### Search over pressure for a wanted minimum direct gap of GeO2 (rutile)

This search looked for the pressure that brought the minimum direct gap of GeO2 (rutile) to 4.2 eV, with a tolerance of 0.1 eV, using G0W0@PBE in VASP. The crystal structures had been relaxed with PBEsol before these calculations. Only the settings 0, 3, 6, 9 and 12 GPa were available for the runs.

At 0 GPa, the first run gave 3.6 eV.

The first run sat at one end of the range of settings and fell short of the target. With settings left on one side only, 6 GPa was chosen next. It gave 4.0 eV.

A linear estimate from the last two runs put the target at about 9.0 GPa, so the next run was made at the nearest available setting, 9 GPa. It gave 4.2 eV.

This was within the tolerance of the target, and the search ended after three runs.